Sought is a crystal among 14 films that contain iron whose maximum atomic spin moment is 2.64 μB (within 0.10 μB). Candidates are calculated one after the other with LDA, using VASP 6.6.1. The calculations were done on structures that had previously been relaxed with PBEsol. The density of states near the Fermi level of each candidate, known from earlier calculations, is listed in the table below.

| candidate | crystal structure | film | DOS within 0.2 eV of the Fermi level (states/eV per atom) |
|---|---|---|---|
| GaFe3(110) | Fm-3m | 8.0 Å | 1.0 |
| RbFeS2(001) | C2/c | 7.2 Å | 0.7 |
| TiFe2Sn(110) | Heusler | 4.2 Å | 1.2 |
| FeRu2Pb(110) | Heusler | 11.0 Å | 1.2 |
| Mn2FeSn(100) | Ama2 | 6.3 Å | 1.5 |
| FeNi3(100) | I4/mmm | 7.0 Å | 1.2 |
| FeB4(010) | Pnnm | 5.3 Å | 0.5 |
| Fe2PdPt(110) | Pmmm | 4.3 Å | 1.0 |
| MnAl2Fe(110) | P4/mmm | 8.1 Å | 1.0 |
| Fe2B(101) | I4/mcm | 8.0 Å | 0.9 |
| FeRh(110) | CsCl type | 10.5 Å | 1.2 |
| Fe2Ni(110) | Cmme | 5.8 Å | 1.4 |
| V2MnFe(110) | P4/mmm | 8.0 Å | 1.0 |
| MnFeTe2(10-10) | P-3m1 | 3.5 Å | 1.4 |

The candidates were chosen with the help of a trend seen in earlier results for films that contain iron: where the density of states near the Fermi level is higher, the maximum atomic spin moment is mostly larger as well. The search is started with RbFeS2(001). Its maximum atomic spin moment is found to be 2.08 μB. Too low a value is found, so the search moves to a higher density of states near the Fermi level. For Fe2B(101), with 0.9 states/eV per atom, 2.32 μB is obtained. Since the value is too low, a higher density of states near the Fermi level is looked for. GaFe3(110) (1.0 states/eV per atom) is chosen and gives 2.41 μB. The result is below the target. TiFe2Sn(110), whose density of states near the Fermi level is higher (1.2 states/eV per atom), is calculated next, and 1.06 μB is obtained. For TiFe2Sn(110), the value moved away from the target, contrary to the rule of thumb. The density of states near the Fermi level is therefore not the only factor, and the search goes on. With the result below the target, Mn2FeSn(100) is calculated next, as its density of states near the Fermi level of 1.5 states/eV per atom is higher. This yields 2.79 μB. Since the value is too high, a lower density of states near the Fermi level is looked for. Fe2Ni(110) (1.4 states/eV per atom) is chosen and gives 2.72 μB. The target of 2.64 μB is met within the tolerance, so this crystal is the one that was looked for.